Screening crystals of four elements for a target effective hole mass

Among 12 crystals of four elements, a crystal with an effective hole mass of 1.773 mₑ, within 0.070 mₑ, was sought. Candidates were calculated one after another using WC in GPAW. The crystal structures had been relaxed with PBEsol before these calculations.

Values of band gap for each candidate, taken from earlier calculations, were as follows.

```
candidate           band gap (eV)
AlGaB2N4 (Cm)                 4.0
VPb2AsO6 (Amm2)               1.1
ZnCd2Te2Se (I-4m2)            0.6
ZrGeSn2O8 (Pm)                1.4
Zn3CdSeS3 (Pm)                1.5
Zr2GeSnO8 (P2/m)              1.7
Al3Ga2BAs6 (P31m)             0.6
MgZnSn2O6 (R3)                1.9
Ga2InAs2P (I-4m2)             0.4
Sc2GaIn3N6 (Cm)               1.1
Al3GaB2As6 (P31m)             0.5
Zn3Cd3SeS5 (P3m1)             1.1
```

The choice was guided by earlier results for crystals of four elements: in most of them, a larger band gap came with a larger effective hole mass. Zn3CdSeS3 was calculated first and gave 0.348 mₑ. The result was below the target, so the next candidate had a larger band gap. This was MgZnSn2O6 (1.9 eV), which gave 2.027 mₑ. A straight line through the last two results gave about 1.8 eV for the band gap at the target. The candidate left closest to this was Zr2GeSnO8, at 1.7 eV, and it gave 1.796 mₑ. This crystal met the tolerance, and the search ended with it. In total, three runs were made.